## Strain along [001] under uniaxial stress as a control on the density of Mg2Si (antifluorite)

The task is to find the strain along [001] under uniaxial stress at which Mg2Si (antifluorite) has a density of 1.98 g/cm³, to within 0.01 g/cm³. The calculations use r2SCAN+rVV10 in VASP. The calculations can be set up for the following settings and no others: -3, -1.5, 0, +1.5 and +3 %.

We start at 0 % and obtain 2.02 g/cm³.

The value so far is too high. Since stretching a crystal usually lowers its density, the next run uses +3 %. It gives 1.98 g/cm³. This falls within the tolerance. The search is complete after two runs.